The aim is to find which of 8 crystals of space group P-43m has an estimated Vickers hardness of 3.9 GPa, to within 0.8 GPa. The estimated Vickers hardness is calculated for one candidate at a time with PET-OMAD-S in UPET.

Each candidate's bulk modulus is already known from earlier work and is given in the table below.

\begin{tabular}{lr}
\hline
candidate & bulk modulus (GPa) \\
\hline
Al3GaSb4 & 47 \\
In4SbN3 & 93 \\
B4AsN3 & 264 \\
Si5Ge3 & 80 \\
In4PN3 & 107 \\
Al3BN4 & 223 \\
In4AsN3 & 101 \\
Al3BAs4 & 78 \\
\hline
\end{tabular}

Among crystals of space group P-43m, a higher bulk modulus has mostly gone with a higher estimated Vickers hardness in earlier results. The search uses this to pick the next candidate.

The search starts with In4AsN3, which gives 5.1 GPa.

The value is above the target. The next candidate has a lower bulk modulus: In4SbN3, at 93 GPa, which gives 4.7 GPa.

This is the crystal that matches 3.9 GPa, so the search finishes here.